**Adjusting the share of Sr replaced by Ba to reach a set transverse speed of sound in SrHg (CsCl type)**

The share of Sr replaced by Ba at which the transverse speed of sound of SrHg (CsCl type) attains 1.518 km/s, within 0.010 km/s, was located by means of PET-OMAD-S calculations in UPET. Runs are available at 0, 33.3, 66.7 and 100 % and at no other settings.

The first run was performed at 100 % and gave 1.313 km/s. The result at the limiting setting was too low, which left a single direction open for the search. The value obtained with 33.3 % was 1.421 km/s. The last step moved in the right direction but not far enough, so the next calculation was made further on, at 0 %. It gave 1.518 km/s. The result is within the tolerance, and no further runs were needed. In total the search took three runs.

For reference, the runs described above are summarised below in chronological order.

| share replaced (%) | transverse speed of sound (km/s) |
|---|---|
| 100 | 1.313 |
| 33.3 | 1.421 |
| 0 | 1.518 |